Search over strain along [0001] under uniaxial stress for a set density in BiFeO3 (R3c)

This brief seeks the strain along [0001] under uniaxial stress that brings the density of BiFeO3 (R3c) to 8.452 g/cm³ within 0.010 g/cm³, using PBE in the unnamed code. Only the following settings can be calculated: -1.6, -0.8, 0, +0.8 and +1.6 %.

The first run, at 0 %, gives 8.400 g/cm³. The value so far is too low. Since stretching a crystal usually lowers its density, the next setting is -1.6 %, which gives 8.511 g/cm³. Drawing a straight line through the last two results gives about -0.75 %, so the next run is at -0.8 %, the nearest setting. It gives 8.458 g/cm³. The result is close enough to the target, and no further runs are needed.